In this example we search among 16 crystals of space group F-43m. The goal is a Debye temperature of 179 K, within 20 K. We run PET-OMat-S calculations in UPET, one candidate after another.

The next table shows one known value per candidate. It is the mean nearest-neighbour distance, taken from earlier calculations.

| candidate | mean nearest-neighbour distance (Å) |
|---|---|
| BaSrVSbO6 | 2.19 |
| LiNdMgHg | 3.16 |
| Cr4AlS8 | 2.23 |
| LaMgAlAu | 3.11 |
| LuAlNiRe | 2.75 |
| BaSrTaAlO6 | 2.14 |
| TiCuPbH6 | 1.88 |
| BaLiTiH6 | 2.02 |
| SrCaTaAlO6 | 2.09 |
| WSBr | 2.52 |
| HfInFeCo | 2.70 |
| LuInCuAu | 2.92 |
| TiCoPtMo | 2.64 |
| Li2InNi | 2.68 |
| Mn2CoSi | 2.44 |
| Co5CuTe8 | 2.50 |

For crystals of space group F-43m, a larger mean nearest-neighbour distance mostly goes with a lower Debye temperature. Earlier results show this. It helps us pick the next candidate.

1. The first candidate is Cr4AlS8. Its Debye temperature comes out as 478 K.
2. The result is above what we want. We turn to LaMgAlAu, which has a larger mean nearest-neighbour distance of 3.11 Å. Its calculation gives 166 K.

So this crystal matches the target of 179 K. We can stop the search now.